There are 8 crystals that contain barium to choose from, and the goal is a maximum zone-centre phonon frequency without LO shift of 624 cm⁻¹ within 20 cm⁻¹. Candidates are calculated in turn with AM05 in SIESTA.

Earlier calculations give the bulk modulus for every candidate, listed below.

| candidate | bulk modulus (GPa) |
|---|---|
| Ba2NbAlO6 (Fm-3m) | 175.69 |
| BaYO3 (Imma) | 98.21 |
| Ba2TaAlO6 (Fm-3m) | 171.85 |
| BaClF (P4/nmm) | 47.01 |
| Ba2ScTaO6 (P4/mmm) | 159.40 |
| KBaI2Br (P4/mmm) | 13.82 |
| BaSnO3 (cubic perovskite) | 131.42 |
| BaSr2Nb3O9 (P-3m1) | 187.22 |

The choice follows a trend seen in earlier results for crystals that contain barium: those with a higher bulk modulus mostly have a higher maximum zone-centre phonon frequency without LO shift as well. First up is BaSr2Nb3O9. Its maximum zone-centre phonon frequency without LO shift comes out at 681 cm⁻¹. The last result lies above the target. Going to a lower bulk modulus, the choice is Ba2TaAlO6 with 171.85 GPa, giving 776 cm⁻¹. The result for Ba2TaAlO6 moved away from the target, against the rule of thumb, so the bulk modulus is not all that matters here. The search goes on. To bring the value down, the next candidate has a lower bulk modulus: BaSnO3 (131.42 GPa). The result is 611 cm⁻¹. The value is acceptably close to 624 cm⁻¹, which makes this crystal the answer.